At what biaxial strain in the (010) plane does Li2NiW2O8 (P-1) arrive at a volume per atom of 10.06 Å³, give or take 0.01 Å³? The search below answers this with PBEsol calculations in Quantum ESPRESSO. Runs are available at -1.5, -1, -0.5 and 0 % and at no other settings.

To begin with, a run at 0 % gives 10.14 Å³.

So far the result is too high. Physics offers a guide here: stretching a crystal usually gives it more volume. Following that hint, the next run uses -0.5 % and yields 10.08 Å³.

Heading the right way but not yet far enough, the search pushes on to -1 %, where the result is 10.02 Å³.

The search closes without a match. The target of 10.06 Å³ lies between the results for -1 % and -0.5 %, two adjacent settings, but both miss by more than the tolerance allows. Of the pair, -0.5 % comes nearest with 10.08 Å³. Interpolating linearly between them puts the target at about -0.67 %.